## Crystals of space group C2/m that contain nitrogen: screening by density

This entry looks for a density of 10.012 g/cm³, to within 0.200 g/cm³, among 9 crystals of space group C2/m that contain nitrogen, calculating one candidate at a time with PBE in VASP.

Known mean atomic mass for all candidates:

```
candidate,mean atomic mass (u)
ZrTiNb2N4,47.6
YSc9Ga2N12,33.4
YIn5N6,62.3
Zr2TiN3,45.4
Y6GaInN8,51.9
Ti3V3C2N4,31.4
Sc3AlGa2N6,32.1
Hf4CN3,96.0
ZrTaNbN3,67.9
```

Previous data on crystals of space group C2/m that contain nitrogen link a higher mean atomic mass to a higher density in most cases, and that steers which candidate comes next.

1. First candidate: Y6GaInN8, with a density of 6.195 g/cm³.
2. With the value too low, ZrTaNbN3 comes next for its higher mean atomic mass of 67.9 u, and it gives 10.045 g/cm³.

Found it. This crystal meets the tolerance after two runs.